### How to find the biaxial strain in the (001) plane that gives InAlN2 (I-42d) a wanted volume per atom

Our question is simple to state: what biaxial strain in the (001) plane brings the volume per atom of InAlN2 (I-42d) to 12.71 Å³, to within 0.01 Å³? Calculations with PBEsol in VASP will tell us. Runs are available at 0, +1.2, +2.4 and +3.6 % and at no other settings.

We start at +3.6 % and get 12.99 Å³. The result is too high, and stretching a crystal usually gives it more volume. Following that, we choose +2.4 % for the next run and obtain 12.91 Å³.

A linear estimate from the last two runs points to about -0.6 %. The nearest setting available is 0 %, and there the result is 12.71 Å³. This lies within the tolerance, so we are done.